The aim was to identify the share of As replaced by Sb at which Al2Ga4As3P3 (Cm) has a lattice parameter b of 3.988 Å, within 0.006 Å. To this end, MACE-MPA-0 calculations were carried out with MACE. Runs can be performed only at the settings 0, 33.3, 66.7 and 100 %, and no intermediate values are accessible.

At 66.7 %, a value of 4.049 Å was obtained. The first result is above the target, so a second point at 33.3 % was calculated to find the direction of change. A value of 4.004 Å was obtained. Since the previous change was insufficient though correct in direction, the next run was made further on, at 0 %, yielding 3.975 Å. The target of 3.988 Å falls between the results obtained with 0 % and 33.3 %, which are neighbouring settings, yet neither result lies within the tolerance. The nearer value, 3.975 Å, corresponds to 0 %. An estimate of approximately 15 % is obtained by linear interpolation.